**Worked example: searching crystals of 5 elements for a target Young's modulus**

Our goal is a crystal with a Young's modulus of 68.3 GPa, allowing 7.0 GPa either way. There are 13 crystals of 5 elements to choose from, and each calculation, done with SevenNet-l3i5 in SevenNet 0.13.0, covers one of them.

From earlier calculations we already know the formation energy of every candidate:

| candidate | structure | formation energy (eV/atom) |
|---|---|---|
| ScAlGaInO6 | Cm | -2.4831 |
| Cd2Ge2Bi2AsP | P1 | 0.0484 |
| K4TaBiSb2O12 | I4/mmm | -1.6855 |
| Zr3Mn3Ir3Si2Ge | Imm2 | -0.5270 |
| LiTaNbAgO6 | R3 | -2.2148 |
| MnAl5Co2NiPt | Pm | -0.6674 |
| Mg2ZnSi2GeP6 | Cm | -0.2351 |
| BaSrHfTiO6 | P4/nmm | -3.2274 |
| KBe2BH2O3 | R32 | -1.7540 |
| ZnGa2In2CuO8 | Pm | -1.4736 |
| BaSrTiNbO6 | F-43m | -2.9408 |
| MgZnCdS2O | Cmc2_1 | -1.1614 |
| BaSrTiSnO6 | F-43m | -2.6508 |

To choose the next candidate, we use a trend from earlier results for crystals of 5 elements: where the formation energy is higher, the Young's modulus is mostly lower.

First up is K4TaBiSb2O12, with a result of 224.3 GPa. Since the result exceeds the target, the next candidate has a higher formation energy. This is Cd2Ge2Bi2AsP (0.0484 eV/atom), which gives 22.8 GPa. A linear estimate from the last two results suggests a formation energy of roughly -0.3431 eV/atom. We take Mg2ZnSi2GeP6, whose formation energy of -0.2351 eV/atom is nearest, and get 48.8 GPa. Using a linear estimate through the last two points, we aim for a formation energy of about -0.4477 eV/atom. That leads us to Zr3Mn3Ir3Si2Ge, with -0.5270 eV/atom, and the result is 96.3 GPa. The search ends without finding a suitable crystal. By our rule and the values computed so far, the formation energy should lie between -0.5270 eV/atom and -0.2351 eV/atom, yet none of the remaining candidates falls there. The closest result was for Mg2ZnSi2GeP6, which gave 48.8 GPa.